Problem: at which strain along [11-20] under uniaxial stress does the volume per atom of MgPtO2 (R-3m) reach 11.817 Å³, to within 0.005 Å³? This is answered by calculations with SevenNet-0 in SevenNet. The runs are restricted to 0, +1, +2 and +3 %, and no other settings are available.

The first run, at 0 %, gives 11.721 Å³. The current result is too low. Given that stretching a crystal usually gives it more volume, +1 % is the sensible next choice, and it yields 11.751 Å³. Linearly, the target would lie at about +3.2 %. The closest setting available is +3 %. It gives 11.816 Å³. That lies within the tolerance, and the search is complete after three runs.